**Finding the biaxial strain in the (001) plane that gives VCoSi (half-Heusler) a target mean nearest-neighbour distance**

We look for the biaxial strain in the (001) plane at which VCoSi (half-Heusler) has a mean nearest-neighbour distance of 2.3037 Å, within 0.0010 Å, using PBEsol calculations in VASP. Calculations are available only at the following settings: -3, -2, -1 and 0 %.

At -3 %, the result is 2.2967 Å. The value so far is too low. Since stretching a crystal usually moves its atoms apart, the next run moves to -2 %, which gives 2.3044 Å. With this value inside the tolerance, no further runs are needed.